At which biaxial strain in the (0001) plane does the mean nearest-neighbour distance of Si2GeC (R3m) reach 2.0921 Å, within 0.0020 Å? We answer this with PBE calculations in GPAW 26.7.0. Runs can be carried out at 0, +1.5, +3 and +4.5 % but not in between or beyond these settings.

At +3 %, the starting point, the result is 2.0818 Å.

It is well established that stretching a crystal usually moves its atoms apart. With the current value too low, the sensible next choice is +4.5 %, and it yields 2.0934 Å.

This meets the tolerance, and the search ends here, having taken two runs in total.